## Share of Cu replaced by Pd and the lattice parameter a of Nb2Al3Cu (P6_3/mmc)

The aim is to find the share of Cu replaced by Pd at which the lattice parameter a of Nb2Al3Cu (P6_3/mmc) reaches 5.132 Å, within 0.001 Å. This is determined by calculations with PBEsol in the unnamed code. The admissible settings for a run are limited to 0, 8.33, 16.67 and 25 %.

The search begins at 0 %, where the result is 5.108 Å. The value from the first run was too low, and that run already used an extreme setting. So the search can only go one way. 16.67 % comes next and gives 5.123 Å.

A linear estimate from the last two runs places the target near 26.7 %. The closest available setting is 25 %, which gives 5.132 Å. This satisfies the tolerance. In total the search comprised three runs.